# Finding the biaxial strain in the (001) plane at which PtS (P4_2/mmc) reaches a set elastic constant C13

The aim is to find the biaxial strain in the (001) plane at which PtS (P4_2/mmc) has an elastic constant C13 of 159 GPa, to within 1 GPa. The runs use PBEsol in Quantum ESPRESSO. We can only run the calculations at -3, -2, -1 and 0 %.

At 0 %, the first result is 141 GPa. The value from the first run, made at the extreme setting, is too low. With only one direction left, we take −1 % next. The result is 148 GPa. A straight line through the last two runs reaches the target at about −2.6 %. The nearest available setting is −3 %, which gives 162 GPa. With −3 % and −1 % on either side of the target, we try −2 % in between and get 155 GPa. Neither −3 % nor −2 % gives a result within the tolerance, although the target of 159 GPa lies between them and they are neighbours. The better of the two is −3 % with 162 GPa. A straight line through both results crosses the target near −2.6 %.

Below is the full list of runs, kept in the order in which they were done.

| strain (%) | C13 (GPa) |
|---|---|
| 0 | 141 |
| −1 | 148 |
| −3 | 162 |
| −2 | 155 |